### Matching a wanted density for Au6PdPt (P4/mmm) by adjusting the biaxial strain in the (001) plane

Question: at which biaxial strain in the (001) plane does the density of Au6PdPt (P4/mmm) reach 17.970 g/cm³, within 0.010 g/cm³? We answer it with calculations using PBE in VASP. The available settings are -2.4, -1.2, 0, +1.2 and +2.4 %. There are no runs at any other setting.

Starting point: 0 %, which gives 17.841 g/cm³. The value so far is too low. Since stretching a crystal usually lowers its density, the next setting to try is -2.4 %, on the side that this points to. It gives 17.972 g/cm³.

That is close enough to 17.970 g/cm³, within the tolerance, so the search ends after two runs. For exactly 17.970 g/cm³, interpolation between runs gives about -2.36 %.